Calculations with PBEsol in VASP are used, one candidate at a time, to find which of 11 films with (100) faces reaches a work function of 2.9 eV, allowing 0.1 eV. For each candidate the mean nearest-neighbour distance is already known from earlier calculations, and these values are collected in the following table.

```
candidate            crystal structure                     film  mean nearest-neighbour distance (Å)
NbMo(100)                         Cmmm                    4.8 Å                               2.6482
CoRuSiGe(100)                     P2_1                    9.2 Å                               2.3209
Ba3Li8In4(100)                       –   7 Å, Li at the surface                               2.9560
Nb3Pt2W3Si6Ge4(100)                  –  12 Å, Pt at the surface                               2.6309
YRh2Si2(100)                    I4/mmm                    4.0 Å                               2.4301
NiCu2(100)                        Immm                    6.2 Å                               2.4158
CoAgIr(100)                       Imm2                    4.0 Å                               2.4841
VRuO4(100)                        Cmmm                    6.5 Å                               1.8532
Pt2SiSn(100)                    Pmn2_1                    7.2 Å                               2.4334
TiMoSi2(100)                      Imm2                    7.7 Å                               2.5135
WMoSi4(100)                       Cmmm                    4.5 Å                               2.5179
```

The choice is guided by earlier results for films with (100) faces, in which the work function mostly falls as the mean nearest-neighbour distance rises.

The calculation for NiCu2(100), the first candidate, yields a work function of 4.6 eV. That is too high, so a crystal with a larger mean nearest-neighbour distance is chosen next: Ba3Li8In4(100), whose mean nearest-neighbour distance is 2.9560 Å. It gives 2.8 eV. This result lies within the tolerance, and the crystal is the one sought.